Identifying a crystal with a given electron affinity among films with (001) faces

The task is to find, among 12 films with (001) faces, a crystal whose electron affinity is 3.42 eV, within 0.10 eV. Each candidate is calculated in turn with PBE as implemented in Quantum ESPRESSO 7.5. All structures used here were relaxed beforehand with PBEsol. As a starting point, the table below gives the band gap of each candidate, taken from earlier calculations.

```json
[
  {"candidate": "BaH2(001)", "crystal structure": "Pnma", "film": "11.6 Å", "band gap (eV)": 2.58},
  {"candidate": "ZrSiO4(001)", "crystal structure": "–", "film": "8 Å, O at the surface", "band gap (eV)": 4.17},
  {"candidate": "Si(001)", "crystal structure": "diamond", "film": "5.4 Å, H-capped", "band gap (eV)": 2.01},
  {"candidate": "SrH2(001)", "crystal structure": "–", "film": "14 Å, H at the surface", "band gap (eV)": 2.99},
  {"candidate": "Ge(001)", "crystal structure": "diamond", "film": "8.5 Å, H-capped", "band gap (eV)": 1.22},
  {"candidate": "Sr4H7Br(001)", "crystal structure": "–", "film": "14 Å, Br at the surface", "band gap (eV)": 3.28},
  {"candidate": "CdS(001)", "crystal structure": "rock salt", "film": "5.4 Å", "band gap (eV)": 0.93},
  {"candidate": "Sn3S2O4(001)", "crystal structure": "–", "film": "8 Å, S at the surface", "band gap (eV)": 0.86},
  {"candidate": "NaCl(001)", "crystal structure": "rock salt", "film": "11.2 Å", "band gap (eV)": 5.10},
  {"candidate": "PdTe2(001)", "crystal structure": "Pa-3", "film": "6.6 Å", "band gap (eV)": 0.21},
  {"candidate": "LiAlO2(001)", "crystal structure": "P4_12_12", "film": "11.0 Å", "band gap (eV)": 3.90},
  {"candidate": "LiCl(001)", "crystal structure": "rock salt", "film": "7.7 Å", "band gap (eV)": 5.82}
]
```

The choice of the next candidate follows a tendency seen in earlier results for films with (001) faces, where a larger band gap mostly goes with a smaller electron affinity. Starting with CdS(001), we obtain an electron affinity of 4.34 eV. Since the result is too high, the next candidate should have a larger band gap. We choose Si(001), with 2.01 eV, and obtain 3.38 eV. No further crystals need to be examined, since this one meets the target within the tolerance.